### Determination of the biaxial strain in the (100) plane required for a target in-plane stress in Ta4Co7Cu (C2/m)

The biaxial strain in the (100) plane at which the in-plane stress of Ta4Co7Cu (C2/m) reaches 3.58 GPa, within 0.50 GPa, was determined from PBEsol calculations performed with VASP. The available settings are restricted to -1, -0.5, +0.5 and +1 %.

At −0.5 %, a value of −2.54 GPa was obtained. The value obtained so far was too low. Since more stretching needs more tensile stress, the search moved to +0.5 %, which gave 2.48 GPa. As the target had not yet been reached, the setting was moved further to +1 %, where 4.83 GPa was obtained. Although the target of 3.58 GPa is bracketed by the results for the neighbouring settings +0.5 % and +1 %, both deviate from it by more than the tolerance. The best agreement is found for +0.5 %, with 2.48 GPa. By linear interpolation, the target would be reached at roughly +0.73 %.